# A target ionisation energy among films with (110) faces

This part records a search among 11 films with (110) faces for an ionisation energy of 5.798 eV, within 0.200 eV. Each candidate was calculated on its own with LDA in VASP. The geometries were relaxed with PBE in a separate step before I ran these calculations.

Each candidate's band gap is known from earlier calculations and is given in the following table.

```
candidate     crystal structure              film  band gap (eV)
GeSe2(110)                I-42d             8.5 Å          1.411
GaP(110)            zinc blende             3.9 Å          1.786
Pb2SeS(110)              P4/mmm             6.1 Å          1.325
GeSn(110)           zinc blende  11.0 Å, H-capped          0.222
GeO2(110)                rutile             6.3 Å          1.667
SiGeO4(110)              C222_1            15.2 Å          3.795
GaSb(110)           zinc blende             8.8 Å          0.436
Si3GeC2(110)             C222_1             9.1 Å          0.472
SnSiO4(110)              C222_1            15.8 Å          2.406
GaAs(110)           zinc blende             8.1 Å          0.985
CdPdO2(110)                Pmna             3.5 Å          0.565
```

In my earlier results for films with (110) faces, those with a larger band gap mostly also have a higher ionisation energy. I used this to guide the choice, but only within films with (110) faces.

I calculated SiGeO4(110) first. The result was 8.560 eV. That is too high, so I moved to a crystal with a smaller band gap: GaP(110), at 1.786 eV. It gave 5.785 eV. The value is close enough to 5.798 eV, so this crystal is the one I wanted, found after two runs.